**Tuning the band gap of Ga2InAsP2 (Imm2) through the strain along [100] under uniaxial stress**

To find the strain along [100] under uniaxial stress at which Ga2InAsP2 (Imm2) attains a band gap of 1.185 eV, within 0.007 eV, we performed a series of r2SCAN calculations with the unnamed plane-wave code. Prior to these calculations, the crystal structures were relaxed with PBEsol. Since runs are possible only at -2.4, -1.6, -0.8 and 0 %, the answer is restricted to these values.

We began at 0 %, where the calculation yields 1.229 eV. With the first run at the edge of the range giving too high a value, the search could continue in one direction only, and the run at -1.6 % then gave 1.170 eV. As the target is bracketed by -1.6 % and 0 %, we next calculated at -0.8 %, which lies between them, and found 1.204 eV. No available setting reached the target of 1.185 eV within the tolerance. Although it lies between the results for the adjacent settings -1.6 % and -0.8 %, both miss it, with -1.6 % coming closest at 1.170 eV. A straight line between the two results would reach the target at about -1.25 %.